NbB2 (P6/mmm) and biaxial strain in the (0001) plane: a step-by-step search for a wanted volume per atom

The task is to find the biaxial strain in the (0001) plane at which NbB2 (P6/mmm) has a volume per atom of 9.400 Å³, give or take 0.020 Å³. We use optB88-vdW in CP2K and try one setting after another. Only -2.4, -1.2, 0, +1.2 and +2.4 % are available as settings for the runs, and any answer must be chosen from among them.

At -1.2 %, the starting point of the search, the result is 9.307 Å³. Because the current value is too low, we need to push it the other way. Here a basic physical fact helps: stretching a crystal usually gives it more volume. Following it, we choose +1.2 % and obtain 9.530 Å³. A linear estimate from the last two runs points to roughly -0.2 %. The nearest setting we can use is 0 %, which gives 9.402 Å³. The result lies within the tolerance, which means the search is finished. Reaching 9.400 Å³ took three runs.